The volume per atom of crystals of space group Cm and the selection of a candidate

Which of 13 crystals of space group Cm has a volume per atom of 34.1 Å³, within 0.8 Å³, is settled here by calculating the candidates one after another with r2SCAN in the unnamed code.

Already known for all candidates, the mean atomic mass is collected in the table below.

| candidate | mean atomic mass (u) |
|---|---|
| Ge2Sb2Te4Se | 109 |
| Zn2Cd4Se5S | 84 |
| CaCu2SiSeS3 | 46 |
| Cu2HgSnTeSeS2 | 90 |
| CdAg2SnTe3S | 108 |
| Sn4TeSe2S5 | 77 |
| Al4SbN3 | 34 |
| Al4In2Sb4AsP | 78 |
| Cd2Pb3Te3Se2 | 139 |
| Sn5SbAs6 | 97 |
| SiSn11 | 111 |
| AlGaInP3 | 51 |
| Ta3MoO8 | 64 |

Within crystals of space group Cm, earlier results show that the volume per atom is mostly larger where the mean atomic mass is higher. This tendency guides the selection.

First, Zn2Cd4Se5S is calculated, giving a volume per atom of 26.2 Å³. With the value too low, SiSn11 follows, having a higher mean atomic mass of 111 u. It gives 33.9 Å³. With this result inside the tolerance, the search among crystals ends after two runs.